Using VASP 6.6.1 and PBE, a series of runs was performed on Ga2SiO5 (Pnnm) to locate the biaxial strain in the (010) plane at which its band gap equals 3.234 eV within 0.008 eV. Calculations are available only at -0.5, 0, +0.5 and +1 %.

The search begins at 0 %, where the result is 3.176 eV. The value is too low. To establish which way to move, a further run is made at +0.5 %, with the result 3.122 eV. From a linear estimate based on the last two runs, about -0.54 % is expected to give the target. The calculation is therefore run at -0.5 % and returns 3.232 eV. This result is close enough to the target, within the stated tolerance, and the search ends at this point.

The runs described above are listed below in the order in which they were carried out.

```
strain (%)  band gap (eV)
0                   3.176
0.5                 3.122
-0.5                3.232
```